The question here is at which pressure the lattice parameter a of CoNiB (Fmmm) comes to 4.2361 Å, to within 0.0060 Å. Calculations with MACE-MPA-0 in MACE are used to find it. We are restricted here to a fixed set of settings, namely 0, 4, 8 and 16 GPa.

We begin at 0 GPa, which gives 4.2779 Å. The result is too high. Physics helps with the next choice here: pressure usually shortens the lattice parameters. Following this, we move to 8 GPa, which gives 4.2194 Å. A linear estimate from the last two runs points to about 5.7 GPa. The nearest setting we can use is 4 GPa, and it gives 4.2475 Å. No available setting meets the target of 4.2361 Å. It lies between the results for the neighbouring settings 4 GPa and 8 GPa, yet both miss it by more than the tolerance. The best we can offer is 4 GPa, which gives 4.2475 Å, and a linear interpolation puts the target at roughly 5.6 GPa.